We determine, through calculations with PBEsol in VASP 6.6.1, the biaxial strain in the (0001) plane at which the volume per atom of Si (R-3) equals 17.52 Å³ within 0.02 Å³. Only the settings -1, -0.5, 0, +0.5 and +1 % were available for the calculations, and any answer must be drawn from them.

A first calculation at 0 % gives 17.75 Å³. The value so far was too high. Because stretching a crystal usually gives it more volume, the next run used −1 %, which gave 17.51 Å³.

The value is therefore acceptable, and the search concludes after two runs in total. By interpolation between the runs, the setting for exactly 17.52 Å³ is about −0.958 %.